**Solution: a crystal among indium vacancies with a set defect formation energy**

Problem: find a crystal among 12 indium vacancies with a defect formation energy of 1.4 eV, within 0.2 eV. Method: calculate the defect formation energy with MACE-MPA-0 in MACE 0.3.16, candidate by candidate.

From earlier calculations we know the outward shift of the neighbours of each candidate. These values are collected below.

| candidate | crystal structure | defect | mean outward shift of neighbours (Å) |
|---|---|---|---|
| In5As3P2 | Imm2 | In vacancy (next to 4 As), cell of 29 atoms | -0.31 |
| InCu3O2 | R-3m | In vacancy, cell of 23 atoms | -0.36 |
| GaIn5Sb2P4 | C222 | In vacancy (site 1 of 3), cell of 23 atoms | -0.28 |
| ZnIn4CdO8 | F-43m | In vacancy, cell of 27 atoms | 0.19 |
| GaInN2 | P3m1 | In vacancy (site 1 of 3), cell of 35 atoms | 0.13 |
| GaInTe2 | – | In vacancy (site 2 of 2), sheet, cell of 35 atoms | 0.08 |
| In2SbP | R3m | In vacancy (next to 1 P and 3 Sb), cell of 31 atoms | -0.37 |
| In2AsP | Cm | In vacancy (site 5 of 6), cell of 23 atoms | -0.24 |
| AlGaIn2As4 | R3m | In vacancy (site 1 of 2), cell of 31 atoms | -0.34 |
| AlIn2N3 | P3m1 | In vacancy (site 3 of 4), cell of 35 atoms | 0.05 |
| In4SbP3 | Amm2 | In vacancy (next to 3 P and 1 Sb), cell of 31 atoms | -0.63 |
| GaIn4Sb3As2 | Cm | In vacancy (site 4 of 4), cell of 29 atoms | -0.42 |

For indium vacancies, earlier results show that outward shift of the neighbours and defect formation energy mostly rise together: a larger outward shift of the neighbours usually means a higher defect formation energy. The choice follows from this. We begin with the In vacancy in GaInTe2. Its defect formation energy comes out as 2.2 eV. This is too high, so the next candidate should have a smaller outward shift of the neighbours: the In vacancy in In2AsP, with -0.24 Å. It gives 2.6 eV. This runs against the rule of thumb: the In vacancy in In2AsP takes us further from the target. Other factors besides the outward shift of the neighbours play a part, so the search goes on. Since the value is too high, we choose the In vacancy in In2SbP, whose outward shift of the neighbours is smaller, at -0.37 Å. Its result is 1.3 eV. No further crystals need to be checked, since this one is within the tolerance of the target.